### Finding the pressure that gives Ge2TeSe (R-3m) the wanted lattice parameter a

The target was a lattice parameter a of 4.1069 Å for Ge2TeSe (R-3m), with a tolerance of 0.0020 Å, and the setting to find was the pressure. All runs used PBE in VASP. The set of settings open to calculation was 0, 0.5, 1 and 1.5 GPa, and nothing else.

The starting point was 0.5 GPa, and the run there gave 4.1194 Å. The result so far was too high, and pressure usually shortens the lattice parameters. That pointed to 1.5 GPa as the next setting, which gave 4.0961 Å.

Drawing a straight line through the last two results put the target at roughly 1.04 GPa, so I ran the closest available setting, 1 GPa. It gave 4.1075 Å. With 4.1075 Å at 1 GPa, the target of 4.1069 Å was met, after three runs.